# Finding the shear strain between [100] and [010] that gives MnCl2 (R-3m) a chosen mean nearest-neighbour distance

The aim is to find the shear strain between [100] and [010] at which MnCl2 (R-3m) has a mean nearest-neighbour distance of 2.514 Å, to within 0.001 Å. Each trial setting is calculated with rev-vdW-DF2 using VASP. Runs are available at 0, +0.75, +1.5 and +2.25 % and at no other settings.

We begin at 0 % and obtain 2.522 Å. With the first run at a limit of the range and its value too high, the remaining choices all lie on one side. The run at +0.75 % yields 2.518 Å.

At +1.5 %, the available setting closest to the linear estimate of +1.50 % from the last two runs, the result is 2.514 Å. This is within the tolerance, so the search is complete.